## The volume per atom of CoNi3Si2Ge2 (P4mm) as a function of the strain along [001] under uniaxial stress

In this section I look for the strain along [001] under uniaxial stress that brings the volume per atom of CoNi3Si2Ge2 (P4mm) to 11.914 Å³, within 0.007 Å³, with calculations done in GPAW 26.7.0 at the PBEsol level. Only the settings -1.6, -0.8, 0, +0.8 and +1.6 % were available for the runs.

A first run was made at 0 % and gave 11.983 Å³.

Physics gives a clear hint here: stretching a crystal usually gives it more volume. With the value too high, the next setting to try was -1.6 %, and it produced 11.917 Å³. As this falls within the allowed deviation from 11.914 Å³, the search stopped here, having taken two runs in total.